# Locating a crystal with a given work function among films that contain aluminium

The task is to find, among 9 films that contain aluminium, one with a work function of 4.460 eV within 0.030 eV. Candidates are calculated one after another using PBE in VASP.

From previous calculations we already know the mean nearest-neighbour distance of each candidate. These values are collected in the following table.

```json
[
  {"candidate": "Al4CoRh(11-20)", "crystal structure": "R-3m", "film": "8.1 Å", "mean nearest-neighbour distance (Å)": 2.41},
  {"candidate": "Al3CuPt(11-20)", "crystal structure": "P3m1", "film": "4.2 Å", "mean nearest-neighbour distance (Å)": 2.52},
  {"candidate": "AlWBi(100)", "crystal structure": "I4mm", "film": "5.3 Å", "mean nearest-neighbour distance (Å)": 2.65},
  {"candidate": "KLaAl8(010)", "crystal structure": "C2/m", "film": "6.6 Å", "mean nearest-neighbour distance (Å)": 2.81},
  {"candidate": "Al3CoNiPt(110)", "crystal structure": "P4mm", "film": "6.1 Å", "mean nearest-neighbour distance (Å)": 2.50},
  {"candidate": "Al5Ag(100)", "crystal structure": "C2/m", "film": "14.1 Å", "mean nearest-neighbour distance (Å)": 2.84},
  {"candidate": "AlBAs2(110)", "crystal structure": "C2/m", "film": "10.5 Å", "mean nearest-neighbour distance (Å)": 2.08},
  {"candidate": "AlNi3Si2(001)", "crystal structure": "–", "film": "8 Å, Al at the surface", "mean nearest-neighbour distance (Å)": 2.29},
  {"candidate": "TiAl2(001)", "crystal structure": "I4_1/amd", "film": "12.0 Å", "mean nearest-neighbour distance (Å)": 2.73}
]
```

For films that contain aluminium, previous calculations suggest that as the mean nearest-neighbour distance rises, the work function tends to fall. We choose the next candidate on that basis.

1. For TiAl2(001), the first candidate, the calculated work function is 4.253 eV.
2. This is too low, so the next candidate should have a smaller mean nearest-neighbour distance: AlWBi(100), with 2.65 Å. It gives 3.904 eV.
3. Contrary to the rule of thumb, AlWBi(100) takes us further from the target. Clearly the mean nearest-neighbour distance does not decide everything, but we carry on. To bring the value up, we pick a crystal with a smaller mean nearest-neighbour distance: Al4CoRh(11-20), at 2.41 Å. This gives 4.461 eV.

As this falls within the tolerance, the search ends with this crystal, after three runs in total.